We look for the pressure at which AlNi (CsCl type) has a change in volume per atom of -5.80 % (to within 0.20 %), using PBEsol in the unnamed plane-wave code. Runs can be performed at 3, 6, 9 and 12 GPa, but not at any intermediate setting.

At 6 GPa, the first result is -3.18 %. That is above the target. A second run, at 9 GPa, gives -4.59 % and shows the direction. A straight line through the last two runs reaches the target at about 11.6 GPa. The nearest available setting, 12 GPa, gives -5.90 %. This is within the tolerance, so the search ends here after three runs.